Goal: which of 13 crystals with the rock-salt structure has a minimum direct gap of 8.828 eV, within 0.200 eV? Minimum direct gap calculated one candidate at a time, with PW91 in VASP. Below is the volume per atom for every candidate, taken from earlier calculations.

```
candidate  volume per atom (Å³)
LiF                       8.359
NaF                      12.918
PbTe                     35.333
KF                       19.767
BaTe                     43.952
MgSe                     20.843
MgO                       9.543
SrTe                     37.916
BaS                      33.539
AlN                       8.419
NaBr                     27.270
PbSe                     29.892
CaTe                     32.586
```

We pick using a trend seen before in crystals with the rock-salt structure. Those with a larger volume per atom mostly have a smaller minimum direct gap. The trend is not assumed beyond crystals with the rock-salt structure.

Began with BaTe, which gives 1.989 eV. This is below the target, so a crystal with a smaller volume per atom is next: MgO, with 9.543 Å³. It gives 4.572 eV. Under target, so smaller volume per atom next. Candidate LiF, volume per atom 8.359 Å³. Result: 8.900 eV. So this crystal meets the target of 8.828 eV. Search finished after three runs.